This section looks for the biaxial strain in the (010) plane that gives SiGe2 (C2/m) a volume per atom of 21.941 Å³, within 0.030 Å³. All runs use Tersoff in LAMMPS. Calculations are available only at -0.5, 0, +0.5 and +1 %.

A first calculation at -0.5 % yields 21.550 Å³. A result that is too low calls for a change of setting. The change is chosen because stretching a crystal usually gives it more volume. +0.5 % is taken next. It yields 21.875 Å³. The last step went the right way but not far enough. The next run is at +1 %, further on. It gives 22.038 Å³. No setting meets the tolerance. The target of 21.941 Å³ falls between the results for +0.5 % and +1 %. These two settings are neighbours. +0.5 % comes closest, at 21.875 Å³. Linear interpolation puts the target at about +0.70 %.